Calculations with PBEsol in the unnamed plane-wave code determine the biaxial strain in the (001) plane at which the density of NaAlSi (P4/nmm) comes to 2.165 g/cm³, within 0.006 g/cm³. The choice of setting is restricted to -2, -1, 0, +1 and +2 %.

First run: 0 %, with 2.106 g/cm³.

Because stretching a crystal usually lowers its density, a value that is too low calls for a move to −1 %. That setting gives 2.136 g/cm³.

By a straight line through the last two results, the target lies at about −2.0 %. Run at the nearest setting, −2 %: 2.167 g/cm³.

The target 2.165 g/cm³ is met within the tolerance, which ends the search after three runs.